The question here is which share of N replaced by As brings the lattice parameter c of TaMoN (P4/nmm) to 7.78 Å within 0.02 Å, and we address it with HSE06 in the unnamed plane-wave code. Only the settings 0, 6.25, 12.5 and 25 % were available for the calculations, and any answer must be drawn from them.

The search opens with a run at 25 %, which gives 9.87 Å. With the first run at a limit of the range and its value too high, the search could move in one direction only. It turned next to 12.5 %, and the result was 7.88 Å. Since the last change was in the right direction but too small, we go further to 6.25 % and obtain 7.82 Å. A linear estimate from the last two runs points to about 2.1 %, so we run at 0 %, the closest available setting, and obtain 7.77 Å. This lies within the tolerance, so the search ends here.